**A search of crystals that contain antimony for a given Young's modulus**

Goal: a Young's modulus of 72 GPa, within 1 GPa, among 8 crystals that contain antimony. Candidates are run singly with r2SCAN in VASP.

Earlier calculations give the volume per atom for each candidate:

| candidate | structure | volume per atom (Å³) |
|---|---|---|
| GaInSbP | R3m | 27.2 |
| Al3SbAs2 | P3m1 | 25.0 |
| Al2SbAs | P-3m1 | 20.7 |
| GaInSb2 | R3m | 32.1 |
| In3SbAs2 | P3m1 | 30.7 |
| Ga3SbAs2 | P3m1 | 24.8 |
| Ni3Sb | Cu3Au type | 12.6 |
| AlHgSbSe | R3m | 29.4 |

Among crystals that contain antimony, a larger volume per atom has mostly gone with a lower Young's modulus in earlier results. The search uses this to choose candidates.

1. Starting with Al3SbAs2, the calculated Young's modulus is 100 GPa.
2. The result is above target. Next is AlHgSbSe, with a larger volume per atom of 29.4 Å³, giving 61 GPa.
3. A straight line through the last two results puts the target at a volume per atom of about 28.2 Å³. Closest among those left is GaInSbP (27.2 Å³), which gives 87 GPa.

Search closed without a match after three runs. The results so far and the search rule indicate that the wanted crystal should have a volume per atom between 27.2 Å³ and 29.4 Å³. None of the untried candidates falls in that interval. Closest result: AlHgSbSe, at 61 GPa.